For Li4CdP2 (R-3m), the thickness of a film with (11-20) faces is sought that gives a mean nearest-neighbour distance of 2.4551 Å, with a tolerance of 0.0020 Å. All runs use BLYP in SIESTA. No setting other than 4.4, 6.6, 8.7 and 10.9 Å can be used in the runs.

The first run is made at 6.6 Å and gives 2.4647 Å.

The result lies above the target. A single run cannot indicate the direction of change, so a second is made at 10.9 Å, returning 2.4907 Å.

Wrong direction, reversed. Next run at 4.4 Å: 2.4556 Å.

With this result inside the tolerance, the search is concluded.